We want the biaxial strain in the (0001) plane at which PbS (P6_3mc) has a volume per atom of 29.24 Å³, to within 0.02 Å³, and we find it with r2SCAN+rVV10 calculations in VASP 6.6.1. The choice is limited to the settings that can actually be calculated, namely -2, -1, 0, +1 and +2 %.

The first run, at 0 %, gives 29.45 Å³. With the current value too high, we can use a simple physical fact. Stretching a crystal usually gives it more volume. Following this, the search moves to -2 % and obtains 29.25 Å³. This is close enough to the target of 29.24 Å³, and the search stops.